Aim of this experiment: find, among 8 films that contain chromium, one with a surface energy of 0.6 J/m² (tolerance 0.1 J/m²). Method: PBEsol in GPAW, one candidate after the other.

We begin from values obtained in earlier calculations. The mean nearest-neighbour distance of each candidate is shown below.

```
candidate	crystal structure	film	mean nearest-neighbour distance (Å)
KCrS2(11-20)	R-3m	7.2 Å	2.4986
HfTiCrN3(010)	Imm2	6.5 Å	2.0764
NaCrS2(11-20)	P-3m1	5.3 Å	2.3572
Cr2AlB2(100)	Cmmm	5.8 Å	1.9997
CrFeTeSe(11-20)	P3m1	7.7 Å	2.4334
CrPtSb2(10-10)	P-3m1	10.7 Å	2.6940
CrO2(100)	P4_2/mnm	8.8 Å	1.8258
CrSn2(0001)	P6_222	5.0 Å	2.8095
```

Earlier results for films that contain chromium show that those with a larger mean nearest-neighbour distance mostly have a lower surface energy. This guides the choice of the next candidate.

We start with HfTiCrN3(010) and obtain a surface energy of 1.4 J/m².

Too high. The next candidate should have a larger mean nearest-neighbour distance, so we take NaCrS2(11-20), whose mean nearest-neighbour distance is 2.3572 Å. Result: 0.8 J/m².

Joining the two latest results by a straight line, we expect the target near a mean nearest-neighbour distance of 2.4508 Å. We take CrFeTeSe(11-20), whose mean nearest-neighbour distance of 2.4334 Å is nearest, and obtain 0.8 J/m².

We are above the target and go to a larger mean nearest-neighbour distance: the calculation for KCrS2(11-20), with a mean nearest-neighbour distance of 2.4986 Å, yields 0.6 J/m².

This crystal is therefore the one we were looking for, and the search ends after four runs.